# Adjustment of biaxial strain in the (110) plane toward a set minimum direct gap for AlP (zinc blende)

The target was a minimum direct gap of 3.132 eV for AlP (zinc blende), within 0.009 eV, reached by varying the biaxial strain in the (110) plane. The calculations used PBEsol in Quantum ESPRESSO. Runs were possible only at -1, -0.5, 0, +0.5 and +1 %.

Run 1 was made at +0.5 % and gave 3.032 eV. The value was below the target. With a single run the direction was unknown, so a second run followed at 0 %, giving 3.133 eV.

The result fell inside the tolerance, so no further runs were made. The search took two runs. By interpolation, the exact target of 3.132 eV lay at about +0.005 %.